Finding the pressure that gives Sn2TeS (P4/mmm) a chosen mean nearest-neighbour distance

Our goal: tune the pressure until the mean nearest-neighbour distance of Sn2TeS (P4/mmm) comes to 3.069 Å, to within 0.002 Å. Each run is a PBE calculation done in VASP. The settings we can run are 0, 0.5, 1 and 2 GPa, and those are the only ones available to us.

A first run at 0 GPa gives 3.075 Å. The value so far is too high. We know that pressure usually brings the atoms closer together, so the next setting should be on the side this points to. That is 0.5 GPa, and it gives 3.064 Å. The settings 0 GPa and 0.5 GPa are next to each other, and the target of 3.069 Å falls between their results. Neither is close enough. The better of the two is 0.5 GPa, giving 3.064 Å. If we join the two results with a straight line, it reaches the target at about 0.27 GPa.